### Which of the crystals of space group Cm that contain oxygen has the minimum direct gap we want?

Which of 10 crystals of space group Cm that contain oxygen has a minimum direct gap of 3.8 eV, within 0.1 eV? Calculations with vdW-DF-cx in SIESTA, one candidate at a time, can find out. Earlier calculations already give the mean nearest-neighbour distance of each candidate, as the table shows.

```
candidate  mean nearest-neighbour distance (Å)
MgZnO2                                   1.981
CaSn3O4                                  2.206
Lu2NbAlO7                                1.889
MgZn5O6                                  1.979
SrSn3O4                                  2.215
GaInO3                                   1.984
AlGaIn2O6                                1.936
Sc2AlGaO6                                1.909
Na2HfSnO4                                2.132
BaSn3O4                                  2.220
```

Earlier results for crystals of space group Cm that contain oxygen show that those with a larger mean nearest-neighbour distance mostly have a smaller minimum direct gap, which helps guide the choice.

To begin, Lu2NbAlO7 is calculated. Its minimum direct gap is 4.0 eV. Since the value is above the target, AlGaIn2O6 follows, its mean nearest-neighbour distance of 1.936 Å being larger. It returns 1.8 eV. The last two points suggest, along a straight line, a mean nearest-neighbour distance near 1.893 Å. Among those left, Sc2AlGaO6 is closest at 1.909 Å, and its result is 3.8 eV. This is the crystal the search was looking for, found after three runs.